At what isotropic strain does the band gap of TiO2 (anatase) come to 2.17 eV, within 0.02 eV? This is settled by calculations with the unnamed plane-wave code using PBEsol. Because runs can be performed only at -5.69, -4.64, 0 and +0.2 %, the discussion that follows is confined to these settings.

The search begins at 0 %, where the result is 2.11 eV. The result falls short of the target, but one run alone does not reveal which way to move, so a further calculation at +0.2 % follows and gives 2.10 eV.

The last step went the wrong way, so the next run is made on the other side, at -4.64 %, giving 2.21 eV. No available setting satisfies the target of 2.17 eV. The results for the adjacent settings -4.64 % and 0 % lie on either side of it without coming within the tolerance, and the nearer of them, -4.64 %, gives 2.21 eV. Interpolating linearly between the two suggests that the target would be reached at about -2.78 %.